### Crystals of three elements screened for a target Drude plasma energy

Among 11 crystals of three elements, one is sought with a Drude plasma energy of 6.995 eV, within 0.100 eV. Since each Drude plasma energy must be calculated with r2SCAN in the unnamed plane-wave code, the candidates are taken one by one.

The table below lists the Fermi velocity of every candidate, taken from earlier calculations.

| candidate | structure | mean Fermi velocity (×10⁵ m/s) |
|---|---|---|
| LuPd2Sn | Heusler | 6.1 |
| ZrTi2C | Cmmm | 3.0 |
| AlCuRu2 | Heusler | 3.7 |
| WSiC2 | R3m | 3.5 |
| AlCuPd2 | I4/mmm | 10.3 |
| AlCuPt2 | I4/mmm | 10.1 |
| ZrTi2N | Cmmm | 3.8 |
| MoSiC2 | R3m | 3.2 |
| VSiC2 | R3m | 2.7 |
| ZrTi2O | Cmmm | 3.1 |
| TiPd2Sn | Heusler | 3.7 |

The choice is guided by earlier results for crystals of three elements, which show that those with a higher Fermi velocity mostly have a higher Drude plasma energy.

The calculation for AlCuRu2, the first candidate, yields 6.711 eV.

This is too low, so a crystal with a higher Fermi velocity is chosen next: ZrTi2N, with a Fermi velocity of 3.8 ×10⁵ m/s. It gives 3.510 eV.

The calculation for ZrTi2N does not follow the rule of thumb, since it moved away from the target. The Fermi velocity alone is therefore not decisive, and the search continues. Since the value lies below the target, AlCuPd2 follows, with its higher Fermi velocity of 10.3 ×10⁵ m/s. It yields 7.140 eV.

From the last two results, a linear estimate places the target near a Fermi velocity of 10.0 ×10⁵ m/s. AlCuPt2, with 10.1 ×10⁵ m/s, is the nearest candidate left and gives 6.947 eV.

This agrees with the target of 6.995 eV within the tolerance, which identifies the crystal sought after four runs.